Calculations with TM in VASP were used to find, among 11 crystals with the cubic perovskite structure, one whose volume per atom is 10.684 Å³, within 0.200 Å³. One candidate was calculated at a time.

The mean atomic mass is already known for every candidate and is listed below:

| candidate | mean atomic mass (u) |
|---|---|
| SmCuO3 | 52.38 |
| ZrGeO3 | 42.37 |
| BaTiO3 | 46.64 |
| GeSnO3 | 47.87 |
| TiGeO3 | 33.70 |
| HfGeO3 | 59.82 |
| GeSiO3 | 29.74 |
| YCuO3 | 40.09 |
| BaPbO3 | 78.51 |
| SrRuO3 | 47.34 |
| BaTiS3 | 56.28 |

The candidates were chosen with the help of earlier results for crystals with the cubic perovskite structure, in which a higher mean atomic mass mostly goes together with a larger volume per atom. For SmCuO3, the first candidate, the volume per atom came out as 10.913 Å³. Too high a result was obtained, and the next candidate, GeSnO3, was picked for its lower mean atomic mass of 47.87 u. Its result is 13.050 Å³. The result for GeSnO3 moved away from the target, against the rule of thumb, so the mean atomic mass is not all that counts. The search was continued. To bring the result down, YCuO3 was taken next, as its mean atomic mass of 40.09 u is lower. It gave 10.635 Å³. This lies within the tolerance, and the search was stopped after three runs, with this crystal as the result.